I searched 15 crystals of three elements for a maximum zone-centre phonon frequency without LO shift of 652.3 cm⁻¹, allowing 30.0 cm⁻¹. The calculations were made with PET-OMAD-S in UPET 0.3.1, one candidate after another. Each candidate's mean atomic mass, known in advance, is given below:

```
candidate          mean atomic mass (u)
Sc2InN3 (P3m1)                       41
ZrNb7N8 (Cmmm)                       53
PbBi2Te4 (I-4m2)                    162
In2SnTe4 (I-4m2)                    123
InBN2 (Cm)                           38
In3SbP2 (I-4m2)                      88
HfNbN2 (I4_1/amd)                    75
CdPb3S4 (R-3m)                      108
Ag2PdSn (Pmmn)                      110
ZrVN (P4/nmm)                        52
AlRu2W (Heusler)                    103
Si2P2O (Cmc2_1)                      27
WTeS (F-43m)                        114
TiZnSb2 (R3m)                        89
ZrTaGe2 (Pmmm)                      104
```

Among crystals of three elements, a higher mean atomic mass has mostly gone together with a lower maximum zone-centre phonon frequency without LO shift in earlier results, and this guided the search.

The first candidate was ZrTaGe2, for which the maximum zone-centre phonon frequency without LO shift came out as 290.9 cm⁻¹.

This value is too low. A lower mean atomic mass was called for, so I chose ZrNb7N8, at 53 u, which gave 624.4 cm⁻¹.

This is the crystal sought. The search took two runs in total.